Biaxial strain in the (001) plane as a control on the in-plane stress of Al3GaO6 (Cm)

This search looks for the biaxial strain in the (001) plane that brings the in-plane stress of Al3GaO6 (Cm) to 5.73 GPa within 0.60 GPa. All runs use PBEsol in VASP 6.6.1. Only the settings -1.5, -0.75, +0.75 and +1.5 % were available for the runs.

The first run, at −0.75 %, gives −2.80 GPa.

It is known that more stretching needs more tensile stress. With the current value too low, this points to +1.5 %, and the result there is 5.59 GPa.

Here the target of 5.73 GPa is met within the tolerance, after two runs in total.